At which biaxial strain in the (001) plane does TiSnS4 (Imma) reach a mean nearest-neighbour distance of 2.4570 Å, within 0.0008 Å? This is answered with PBEsol calculations in SIESTA. Only the settings -4.5, -3, -1.5 and 0 % are available for calculation.

The first run, at 0 %, gives 2.4671 Å. The search has so far given a value that is too high. We used the fact that stretching a crystal usually moves its atoms apart to choose the next setting. That setting is -1.5 %. The result is 2.4620 Å. A straight line through the last two runs reaches the target at about -3.0 %. The nearest available setting is -3 %, which gives 2.4568 Å. This result matches the target of 2.4570 Å within the tolerance. The search ends here, after three runs.